The task is to find the shear strain between [1-100] and [11-20] at which SiC (wurtzite) has a mean nearest-neighbour distance of 1.8831 Å, to within 0.0007 Å. The answer is sought through PBEsol calculations in the unnamed code. Calculations are available at the following settings only: 0, +1.5, +3 and +4.5 %.

The first calculation, at +3 %, yields 1.8743 Å. The result lies below the target. To learn which way to go, a second calculation is made at +1.5 %, giving 1.8787 Å. Linear estimation from the last two runs suggests 0.0 %. Taking the nearest available setting, 0 %, one obtains 1.8833 Å. That result lies within the tolerance, and the search is complete.

For reference, the runs are set out below in the order in which they were made.

```
strain (%),mean nearest-neighbour distance (Å)
3,1.8743
1.5,1.8787
0,1.8833
```